# Which of the crystals that contain magnesium has the wanted band gap

Among 12 crystals that contain magnesium, one is sought whose band gap lies within 0.080 eV of 1.115 eV. Candidates are calculated one after the other, using vdW-DF-cx in Quantum ESPRESSO. The geometries used here come from an earlier relaxation with PBEsol. The mean atomic mass is available for all candidates before the search. The list follows.

\begin{tabular}{lr}
\hline
candidate & mean atomic mass (u) \\
\hline
Mg3Zn3W2N8 (Pm) & 47 \\
MgTiO3 (R-3c) & 24 \\
MgTiSb2S6 (R3) & 51 \\
SrMg2As2 (P-3m1) & 57 \\
Mg2TeSe (Pmn2\_1) & 64 \\
MgCd2S3 (P3m1) & 58 \\
MgZnO2 (R-3m) & 30 \\
CaMgS2 (R-3m) & 32 \\
MgTiBi2S6 (R3) & 68 \\
MgPbSeS (R3m) & 86 \\
Mg2ZnO3 (I4/mmm) & 27 \\
MgPbS2 (Pmmn) & 74 \\
\hline
\end{tabular}

Within crystals that contain magnesium, the band gap is mostly smaller where the mean atomic mass is higher. Earlier results show this trend. It guides which candidate comes next. The first candidate is MgZnO2. Its band gap comes out at 2.651 eV. Too high. Mg2TeSe is chosen next for its higher mean atomic mass of 64 u. The result is 2.026 eV. Above the target. The search turns to MgPbSeS, whose mean atomic mass is 86 u, a higher value. Its result is 0.750 eV. The last two points, joined by a straight line, reach the target near a mean atomic mass of 80 u. MgPbS2 is the nearest candidate left (74 u). It gives 1.124 eV. The crystal meets the target. No further candidates are needed.